Finding the right share of Y replaced by Ga for a chosen band gap in Y2O3 (R-3c)

At which share of Y replaced by Ga does the band gap of Y2O3 (R-3c) reach 2.65 eV, within 0.08 eV? Calculations with PBEsol in VASP 6.6.1 can answer this. Runs were possible at a fixed set of settings only. These were 0, 25, 50, 75 and 100 %.

The search begins at 50 %, with a result of 3.79 eV.
That is too high. One run does not show which way to go, so we try 0 %. It gives 4.40 eV.
That step went the wrong way. So we try 75 %, on the other side. It gives 2.87 eV.
Right direction, too small a step. At 100 %, further on, the result is 2.67 eV.
The target is reached, and the search ends after four runs.

The table below lists every run described above, in the order they were made.

| share replaced (%) | band gap (eV) |
|---|---|
| 50 | 3.79 |
| 0 | 4.40 |
| 75 | 2.87 |
| 100 | 2.67 |